Search among crystals of three elements for a target volume per atom

The aim is to identify which of 9 crystals of three elements has a volume per atom of 13.69 Å³ within 0.40 Å³. Candidates are calculated one after another with PBE in VASP 6.6.1.

Known values of the mean atomic mass for the candidates are collected in the table below.

```
candidate,structure,mean atomic mass (u)
BaFe4Sb12,Im-3,107.17
Bi2SeC,Cm,127.24
HfTaC2,P-6m2,95.87
YAuGe,P6_3mc,119.50
WGeO4,Pnna,53.41
Er2Fe2Sn,P4/mbm,112.98
Ta3VP4,Pmm2,89.71
Cr3AsC,Cmcm,48.58
Sr2Mn3Ge5,Ibam,70.32
```

Earlier results for crystals of three elements show that those with a higher mean atomic mass mostly have a larger volume per atom. This is used to guide the choice of candidates.

As the first candidate, Bi2SeC is calculated, and its volume per atom comes out as 23.27 Å³. The last result exceeds the target. A candidate with a lower mean atomic mass is therefore calculated: Sr2Mn3Ge5 (70.32 u), which yields 19.94 Å³. A lower mean atomic mass is sought in the next candidate because the last result lies above the target. This leads to Cr3AsC, with 48.58 u, which gives 11.34 Å³. Drawing a straight line through the last two points, the target should sit near a mean atomic mass of 54.52 u. WGeO4 is nearest among those left, with 53.41 u, and comes out at 13.69 Å³. This is within the tolerance around the target of 13.69 Å³, so this crystal is the one sought. The search is ended after four runs.